Target: a pressure of −0.7 GPa for Bi (diamond), give or take 0.3 GPa. The setting to find is the volume per atom. Calculations are done with BLYP in VASP 6.6.1. The available settings are 45.347, 51.531, 53.592, 55.653 and 57.714 Å³. There are no runs at any other setting.

The first run is at 57.714 Å³ and gives −2.2 GPa. Current value: too low. The physics says that a smaller volume means a higher pressure, so the next setting is 55.653 Å³, and it yields −1.6 GPa. That moved toward the target without reaching it. The next run, further on at 51.531 Å³, gives 0.1 GPa. On a straight line through the last two results, the target sits at about 53.5 Å³. At 53.592 Å³, the nearest setting, we get −0.8 GPa. This lies within the tolerance of the target, and the search is done.